Among 11 films with (010) faces that contain carbon, I looked for one with a surface energy of 1.71 J/m² (within 0.06 J/m²), calculating candidates one by one with SevenNet-l3i5 in SevenNet.

From earlier calculations, the mean nearest-neighbour distance is already available for all candidates:

```
candidate,crystal structure,film,mean nearest-neighbour distance (Å)
ZrTiMo2C4(010),C2/m,7.7 Å,2.09
Hf2TiC3(010),Immm,4.5 Å,2.18
Mo2C(010),Pbcn,12.1 Å,2.07
Ti2WMoC4(010),C2/m,6.1 Å,2.04
Zr2Hf3C5(010),Immm,4.6 Å,2.23
HfTiNb2C4(010),C2/m,7.9 Å,2.15
Zr2NbCN2(010),Imm2,9.1 Å,2.19
Zr2HfCN2(010),Imm2,9.1 Å,2.23
Ta2MoCN2(010),Amm2,13.6 Å,2.04
TaNb2C3(010),Immm,9.0 Å,2.17
Ti2CN(010),C2/m,7.5 Å,2.05
```

Among films with (010) faces that contain carbon, a larger mean nearest-neighbour distance has generally gone together with a lower surface energy in earlier results. The selection here is guided accordingly. The first candidate is Zr2HfCN2(010), with a calculated surface energy of 1.40 J/m². Since the result is below the target, I chose a crystal with a smaller mean nearest-neighbour distance, namely Zr2NbCN2(010) (2.19 Å), which gave 1.38 J/m². The rule of thumb failed for Zr2NbCN2(010), whose result lies further from the target. Clearly the mean nearest-neighbour distance is not the only influence. Since the result is below the target, I chose a crystal with a smaller mean nearest-neighbour distance, namely HfTiNb2C4(010) (2.15 Å), which gave 2.88 J/m². Draw a straight line through the last two points. It reaches the target at a mean nearest-neighbour distance of roughly 2.18 Å. Hf2TiC3(010), at 2.18 Å, is the closest match left. It gives 1.74 J/m². This crystal is therefore the one that was sought.